The task is to locate the share of P replaced by Ge at which PtSn3P2 (P1) reaches a lattice parameter b of 6.0446 Å, with a tolerance of 0.0030 Å. Calculations were done with PBEsol in the unnamed plane-wave code. Runs are available only at 0, 8.33, 12.5 and 25 %.

Run 1 was made at 8.33 % and gave 6.0631 Å. Since the value is too high and the direction is not yet known, a second run was made at 25 %. It gives 6.0947 Å.

The last step went the wrong way, so 0 %, on the other side, is next. It gives 6.0432 Å. Since this is within tolerance, the search ends after three runs. Between the runs, interpolation puts exactly 6.0446 Å at about 0.59 %.

Each run discussed so far appears in the following table, listed in the order it was made.

| share replaced (%) | b (Å) |
|---|---|
| 8.33 | 6.0631 |
| 25 | 6.0947 |
| 0 | 6.0432 |